Dependence of the volume per atom of Ag (fcc) on share of Ag replaced by Pd

The aim is the share of Ag replaced by Pd giving Ag (fcc) a volume per atom of 14.580 Å³, within 0.090 Å³, found by LDA calculations in GPAW 26.7.0. Results are available solely for 0, 25, 50, 75 and 100 %.

A first calculation at 50 % yields 15.015 Å³. This is too high, and the direction is not yet known, so a second run is made at 0 %, giving 16.023 Å³. A linear estimate places the target at about 72 %. The run at the nearest setting, 75 %, yields 14.562 Å³. As this lies within the tolerance, no further runs are needed. The search took three runs.